# Dependence of the minimum direct gap of Na2Se (antifluorite) on pressure

This section determines the pressure required for Na2Se (antifluorite) to reach a minimum direct gap of 4.00 eV within 0.02 eV. All runs were performed in VASP 6.6.1 at the G0W0@PBEsol level. These calculations start from structures relaxed with a different method, PBEsol. No settings other than 0, 1, 2 and 3 GPa are accessible in the calculations.

An initial calculation at 0 GPa resulted in 3.66 eV.

The first run was made at the extreme end of the available settings, and its result was too low. Only settings on one side therefore remain, and 2 GPa was taken next. It gave 3.89 eV.

From a straight line through the last two points, the target is expected at approximately 3.0 GPa, so the nearest available setting, 3 GPa, was used next, giving 4.00 eV.

The target of 4.00 eV is thereby met within the tolerance, and the search was stopped.